Finding a suitable effective electron mass among crystals of space group Cm

Among 9 crystals of space group Cm, we look for one with an effective electron mass of 1.31 mₑ, within 0.02 mₑ. The effective electron mass is calculated with rev-vdW-DF2 using VASP 6.6.1, for one candidate after another. The crystal structures were relaxed beforehand with PBEsol, a different method from the one used for these values. The following table shows the band gap of the candidates, as found in earlier calculations.

```
candidate    band gap (eV)
Al2Ga2Se5S            0.73
Al2Ga2Se3S3           0.82
Sc2AlIn3N6            1.27
NbVO5                 1.65
AlGaSeS2              1.09
ScIn5N6               0.47
Na2HgSnSe3S           0.30
Li2HgSnSe3S           0.89
Ge3TeSeS              0.32
```

Earlier results for crystals of space group Cm show that those with a larger band gap mostly have a larger effective electron mass, and this guides the choice of candidates. We begin with Al2Ga2Se3S3. Its effective electron mass comes out as 0.18 mₑ. That is too low, so the next candidate should have a larger band gap: NbVO5, at 1.65 eV. It gives 1.31 mₑ. This crystal therefore meets the target, and the search stops after two runs.